Task: among 15 crystals of space group P4/mmm, find one with a density of 5.918 g/cm³ (tolerance 0.200 g/cm³). Method: PBE, in VASP, one candidate per run.

Each candidate, with its mean atomic mass, which is already known:

```
candidate  mean atomic mass (u)
Ca5SiP2                      36
CdSe2                        90
InB2As3                      60
NaYC                         41
CdCl                         74
TiAl4Ni3                     41
Lu2AsN                      110
Ca2SnN                       53
LaNb2O2                      71
GaWTe3                      127
KMgF3                        24
EuAlIr                      124
SiBN2                        17
Na2V2Te3                     76
CsBi2H4                      79
```

Trend for crystals of space group P4/mmm from earlier results: higher mean atomic mass, mostly higher density. The candidates are chosen accordingly.

Starting with KMgF3, the density comes out as 3.027 g/cm³.

Below the target, so the choice moves to a higher mean atomic mass. LaNb2O2 (71 u) gives 7.508 g/cm³.

The last two results, joined by a straight line, place the target near a mean atomic mass of 54 u. Ca2SnN, with 53 u, comes nearest and gives 3.307 g/cm³.

Estimate (straight line, last two results): mean atomic mass of 64 u. Remaining candidate closest to it: InB2As3, 60 u. Result: 5.870 g/cm³.

The result matches the target 5.918 g/cm³, so this is the crystal looked for. The search stops after four runs.